## Selection of a crystal with a chosen band gap from crystals that contain zinc

Candidates from a set of 12 crystals that contain zinc are calculated in turn, with PBEsol in VASP, until one has a band gap within 0.06 eV of 0.53 eV. Known values of mean atomic mass for the candidates are listed below.

| candidate | structure | mean atomic mass (u) |
|---|---|---|
| ZnAg2SnS4 | I-4 | 66 |
| Mg3Zn5O8 | Cm | 33 |
| ZnS | P6_3/mmc | 49 |
| ZnSe2 | Pbca | 74 |
| ZnSe | I-4m2 | 72 |
| ZnCl2 | R-3m | 45 |
| Cu2ZnSnSe4 | I-42m | 78 |
| VZn7Te8 | F-43m | 96 |
| ZnCd7S8 | P3m1 | 69 |
| ZnO | P6_3/mmc | 41 |
| ZnBi3 | Cu3Au type | 173 |
| ZnS | rock salt | 49 |

In earlier results for crystals that contain zinc, the mean atomic mass and the band gap mostly move in opposite directions: a higher mean atomic mass comes with a smaller band gap. The search uses this.

ZnCd7S8 is calculated first and gives a band gap of 1.13 eV.

The result exceeds the target. The next candidate should have a higher mean atomic mass, and VZn7Te8, at 96 u, is chosen. It yields 0.00 eV.

A linear estimate places the target at a mean atomic mass of about 83 u. Among those not yet calculated, Cu2ZnSnSe4 comes closest with 78 u. It yields 0.00 eV.

This is too low, so a crystal with a lower mean atomic mass is next: ZnSe, with 72 u. It gives 1.19 eV.

To bring the value down, a candidate with a higher mean atomic mass is taken: ZnSe2, at 74 u. The result is 0.57 eV.

This crystal is the one sought, and the search ends.